Finding a crystal with a given band gap among crystals of space group Ama2

Which of 12 crystals of space group Ama2 has a band gap of 6.616 eV, within 0.100 eV? We calculate the band gap for one candidate at a time, with PBEsol in GPAW. r2SCAN provides the relaxed structures. The calculations here start from them. The mean atomic mass needs no new calculation. The table shows it for each candidate.

```
candidate     mean atomic mass (u)
ZnCuAgSnTe4                 108.24
Zn2GeSnAs4                   77.72
BaHgGeSe4                   103.78
SiO2                         20.03
BaMgS2O7                     30.70
Sr2SnS4                      60.31
ZnCu2GeTe4                   96.94
SiGe                         50.36
ZrZnCu2Se4                   74.95
Al2Ga2SbAs2P                 62.00
BaMgSe2O7                    39.23
BaMgTe2O7                    48.08
```

Earlier results for crystals of space group Ama2 show that those with a higher mean atomic mass mostly have a smaller band gap. We use this to guide the choice.

The first candidate is ZrZnCu2Se4. Its band gap comes out as 0.168 eV. This is too low. So we pick a crystal with a lower mean atomic mass: BaMgS2O7, with 30.70 u. It gives 0.578 eV. The result lies below the target. The next candidate needs a lower mean atomic mass. We take SiO2 (20.03 u) and get 6.633 eV. That matches the target of 6.616 eV, and we stop here after three runs.